### Search for the strain along [0001] under uniaxial stress at which CdZnS2 (P3m1) reaches a set minimum direct gap

Using VASP with PBEsol, I determine at which strain along [0001] under uniaxial stress the minimum direct gap of CdZnS2 (P3m1) is 1.27 eV, to within 0.01 eV. The protocol allows runs at -1, 0, +1 and +2 % and at no other settings.

I start at 0 %. The result is 1.32 eV. The value is above the target, and one run does not show the direction. A second run at +2 % gives 1.21 eV. From a straight line through the last two results, I expect the target near +0.9 %. At +1 %, the nearest setting I can use, the result is 1.27 eV. The result lies within the tolerance. I end the search after three runs.

The table below lists all runs described above, in the order in which I made them.

```
strain (%),minimum direct gap (eV)
0,1.32
2,1.21
1,1.27
```